Matching a required density within crystals that contain tantalum

Which of 12 crystals that contain tantalum has a density of 12.2 g/cm³, within 0.2 g/cm³? Density is calculated for one candidate at a time with PBE in VASP. Mean atomic mass is already known for each candidate:

| candidate | structure | mean atomic mass (u) |
|---|---|---|
| K2Ta2P3Cl3 | Amm2 | 63.9 |
| Y2TaNbO8 | P1 | 48.3 |
| LaScTaNbO8 | I-4 | 48.8 |
| KLiTa2O6 | Amm2 | 50.4 |
| LaTaPb2O6 | Pmm2 | 83.0 |
| Zr2TaC3 | I4/mmm | 66.6 |
| Cs3KTa2Cl12 | P-4m2 | 68.1 |
| Ta2Nb2VC5 | Imm2 | 65.9 |
| Y2TaNbO8 | P-4m2 | 48.3 |
| TaAsO | P2_1/c | 90.6 |
| Ta2Nb2AsP3 | Pm | 89.4 |
| TaAs | NiAs type | 127.9 |

Among crystals that contain tantalum, a higher mean atomic mass has mostly gone with a higher density in earlier results, and the search uses this.

1. The search starts with TaAsO, which gives 9.5 g/cm³.
2. The result falls short of the target. The next choice, TaAs, has a higher mean atomic mass of 127.9 u and gives 12.1 g/cm³.

The result matches 12.2 g/cm³, so this crystal is the one sought. The search ends after two runs.